### Setting the transverse strain of Ga5Sb4As (Imm2) by varying the strain along [100] under uniaxial stress

Calculations with MACE-MPA-0 in MACE are used to find the strain along [100] under uniaxial stress at which the transverse strain of Ga5Sb4As (Imm2) equals −0.39 % within 0.04 %. The available settings are -1.5, -0.75, +0.75 and +1.5 %. No other setting can be run.

The first run, at −0.75 %, gives 0.20 %. It is known that a crystal that is stretched in one direction usually shrinks across it. Because the current value is too high, the next run used +1.5 % and obtained −0.40 %. That result is within the tolerance, and the search stops after two runs.